### A search over strain along [110] under uniaxial stress for a target band gap of AlGa2As3 (I-4m2)

Using PBEsol in GPAW 26.7.0, we look for the strain along [110] under uniaxial stress at which the band gap of AlGa2As3 (I-4m2) comes to 0.61 eV, with a tolerance of 0.01 eV. The crystal structures come from an earlier relaxation with PBE. Only the settings 0, +1, +2 and +3 % are open to us for calculations.

The first run, at +2 %, gives 0.50 eV. The result falls short of the target. To find the direction, we need a second run, and at +3 % it gives 0.44 eV. A straight line through the last two runs reaches the target at about +0.2 %. The nearest available setting is 0 %, which gives 0.61 eV. The result falls within the tolerance, so no further run is needed.